## Films with (001) faces that contain molybdenum screened for a target surface energy

Among 13 films with (001) faces that contain molybdenum, which one has a surface energy of 4.47 J/m², within 0.10 J/m²? To answer this, we calculate the surface energy with PBEsol in VASP, one candidate after another.

We begin with known results. Earlier calculations provide the mean nearest-neighbour distance of each candidate, as listed below.

```
candidate         crystal structure    film  mean nearest-neighbour distance (Å)
IrMo(001)                      Pmma   9.6 Å                                 2.67
W3Mo2Si10(001)                 Fmmm  11.3 Å                                 2.54
W2Mo(001)                    I4/mmm   4.7 Å                                 2.64
NiRuMo(001)                    C2/m   6.0 Å                                 2.46
HfMoN2O2(001)                  C2/m  13.0 Å                                 1.88
CaMoO4(001)                  I4_1/a  11.3 Å                                 1.88
WMo2Si6(001)                   Immm  14.4 Å                                 2.56
Ta2Nb2Mo2C3(001)               C2/m  14.0 Å                                 2.13
MoB(001)                       Cmcm  10.7 Å                                 2.04
GaMo4S8(001)                  F-43m   4.8 Å                                 2.30
CrMoSi2(001)                   P2_1  14.1 Å                                 2.38
MoP4(001)                      C2/c   8.1 Å                                 2.22
Ti2MoSi6(001)                  C222   6.5 Å                                 2.55
```

Earlier results for films with (001) faces that contain molybdenum show a pattern. Those with a larger mean nearest-neighbour distance mostly have a higher surface energy. This guides the choice of candidates. The search starts with MoP4(001), which gives 1.19 J/m². Too low. We move to a larger mean nearest-neighbour distance and select W2Mo(001), with 2.64 Å. There the value is 4.49 J/m². This crystal meets the requirement, and the search ends.